At which biaxial strain in the (001) plane does the density of AlGa3P2N2 (Cmm2) come to 4.251 g/cm³, within a tolerance of 0.008 g/cm³? To answer this, a series of MACE-MPA-0 calculations was run in MACE. Calculations are available only at 0, +1.2, +2.4 and +3.6 %, so the answer can be given only in terms of these settings.

The search begins at 0 %, where the calculation yields 4.307 g/cm³. It is established that stretching a crystal usually lowers its density. As the value found up to this point is too high, the search continued at +2.4 %, where the calculation gave 4.226 g/cm³.

From a straight line through the last two results, the target should be reached at about +1.7 %, and the run at the nearest available setting, +1.2 %, yields 4.264 g/cm³. At this point the search stops without success. The results for +1.2 % and +2.4 % enclose the target of 4.251 g/cm³, yet these neighbouring settings both miss the tolerance. Of the two, +1.2 % comes closest with 4.264 g/cm³, and a linear estimate between them puts the target at approximately +1.6 %.